### Finding the shear strain between [100] and [001] that gives NaLaTi2O6 (P4/mmm) a chosen mean nearest-neighbour distance

The aim here is to find the shear strain between [100] and [001] that gives NaLaTi2O6 (P4/mmm) a mean nearest-neighbour distance of 2.0973 Å, within 0.0005 Å. All runs use SevenNet-l3i5, in SevenNet. The calculations cover only the settings 0, +1.8, +3.6 and +5.4 %.

The first run, at 0 %, gives 2.0999 Å. Too high a result at the end of the range leaves only one direction open. The first run gave such a result. The next run therefore uses +1.8 %. It yields 2.0970 Å. This lies close enough to the target of 2.0973 Å. The search stops after two runs. Between the runs, an interpolation gives +1.61 % as the setting for exactly 2.0973 Å.